The biaxial strain in the (001) plane that gives Fe3Ni3Se8 (C2/m) a chosen volume per atom

For Fe3Ni3Se8 (C2/m), the volume per atom depends on biaxial strain in the (001) plane. The aim is a value of 14.9 Å³, within 0.1 Å³. The calculations are done with LDA in the unnamed plane-wave code. The settings at which a calculation may be performed are restricted to -4.5, -3, -1.5 and 0 %.

The search begins at 0 %. There the value is 15.2 Å³.

So far the result was too high. It is known that stretching a crystal usually gives it more volume. That pointed to −3 % as the next setting. The run gave 14.6 Å³.

Draw a straight line through the last two results. It meets the target near −1.5 %. The closest setting is −1.5 %, which gives 14.9 Å³.

The target is met within the tolerance. That ends the search after three runs.